Calculations with PET-MAD-S 1.6, performed in UPET, are used to determine the strain along [11-20] under uniaxial stress at which TiSn3S8 (R-3m) attains a volume per atom of 23.186 Å³, within 0.020 Å³. Results may be obtained at 0, +1, +2 and +3 %, but not at intermediate or other settings.

Starting at 0 %, the calculation gives 22.868 Å³.
At this stage the result was too low. It is known that stretching a crystal usually gives it more volume. Accordingly, the search moved to +2 %, where the calculated value was 23.093 Å³.
Drawing a straight line through the two latest results gives about +2.8 % for the target. The run is made at +3 %, the nearest available setting, and yields 23.200 Å³.
As this is within the tolerance of the target value, no further runs were made. The search required three runs.